Which of the crystals of space group Pm that contain sulfur has the wanted shear modulus: work so far

Among 9 crystals of space group Pm that contain sulfur, we want one with a shear modulus of 14 GPa, accepting a deviation of up to 2 GPa. The candidates are run one by one with PET-OMat-S in UPET 0.3.1. For each candidate, the mean nearest-neighbour distance is known from previous calculations, as listed below.

```
candidate,mean nearest-neighbour distance (Å)
Nb2InCoS2,2.36
Cd4Te2SeS,2.68
MgZn3Te2SeS,2.50
Hg2Pb2Se3S,2.74
Zn6Cd2TeSeS6,2.41
Fe3CoSe2S2,2.22
Nb2Mo2SeS5,2.45
Nb2AlCoS2,2.35
Zn3CdTe3S,2.57
```

Within crystals of space group Pm that contain sulfur, earlier results link a larger mean nearest-neighbour distance to a lower shear modulus in most cases. This relation shapes the choice of candidates. For the first candidate, MgZn3Te2SeS, the result is 22 GPa. Since the value is too high, we picked Zn3CdTe3S, which has a larger mean nearest-neighbour distance of 2.57 Å. The result is 21 GPa. Too high. We therefore moved to a larger mean nearest-neighbour distance and took Cd4Te2SeS, with 2.68 Å. It yields 14 GPa. With this value inside the tolerance, the search is complete and this crystal is the answer.